## Search over biaxial strain in its plane for a target minimum direct gap in AuCl (single layer)

The aim here is to find the biaxial strain in its plane at which AuCl (single layer) has a minimum direct gap of 2.200 eV, within 0.004 eV. The minimum direct gap was calculated with PBE in GPAW 26.7.0. Only the settings -1, -0.5, 0, +0.5 and +1 % are accessible in these calculations.

Starting at 0 %, we obtain 2.239 eV.

The value is above the target. Since one run alone cannot tell us which way to go, we tried -1 % next and obtained 2.199 eV.

This is within the tolerance, so the search is complete.

Interpolation between the runs suggests that the value equals 2.200 eV at about -0.975 %.